Among 11 crystals that contain potassium, which one reaches a refractive index of 1.708 within 0.030? The refractive index is calculated for a single candidate at a time, using PBEsol in VASP. The table below gives the band gap for each candidate, as obtained in earlier calculations.

| candidate | structure | band gap (eV) |
|---|---|---|
| K2Se | antifluorite | 2.103 |
| K2PdBrCl3 | Amm2 | 1.343 |
| KAg3Br4 | Pm-3m | 0.639 |
| K2NaAlH6 | Fm-3m | 2.262 |
| KGaGeO4 | P6_3 | 3.180 |
| KYF4 | R-3m | 7.214 |
| KClO3 | R3m | 5.022 |
| K2AlInTe4 | I-42m | 1.223 |
| KNaTaNbO6 | Pmmm | 1.824 |
| CsKTl2O2 | P-1 | 1.251 |
| Rb3KCl4 | Pm-3m | 4.903 |

To choose the next candidate, we rely on a trend seen in earlier results for crystals that contain potassium: a larger band gap mostly comes with a lower refractive index.

K2AlInTe4 goes first, with a refractive index of 2.713. Too high, so we move to a larger band gap and try KClO3 (5.022 eV). Its result is 1.575. From the last two results, a straight line reaches the target at a band gap of about 4.578 eV. We take Rb3KCl4 (4.903 eV), the nearest remaining candidate, and get 1.546. For Rb3KCl4 the result moved the wrong way, against the rule of thumb, which shows that the band gap does not settle everything. The search continues. To bring the result up, we choose KGaGeO4, whose band gap is smaller at 3.180 eV. The calculation gives 1.705. The value agrees with the target within the tolerance, and the search is complete after four runs.